Setting the band gap of AlSe (single layer) through the strain along a shortest lattice vector under uniaxial stress

Goal: the strain along a shortest lattice vector under uniaxial stress at which AlSe (single layer) has a band gap of 1.623 eV, within 0.005 eV. Calculations with PBEsol+D3(BJ) in VASP 6.6.1. Choice of setting is restricted to -0.75, 0, +0.75 and +1.5 %.

The first setting, 0 %, gives 1.591 eV. The result is too low. To find the direction, a run at +0.75 % follows: 1.558 eV. A straight line through the last two runs reaches the target near -0.73 %. The nearest available setting is -0.75 %, which gives 1.623 eV. The target of 1.623 eV is met within tolerance, so the search stops here.

Below is every run from this text, in run order.

| strain (%) | band gap (eV) |
|---|---|
| 0 | 1.591 |
| 0.75 | 1.558 |
| -0.75 | 1.623 |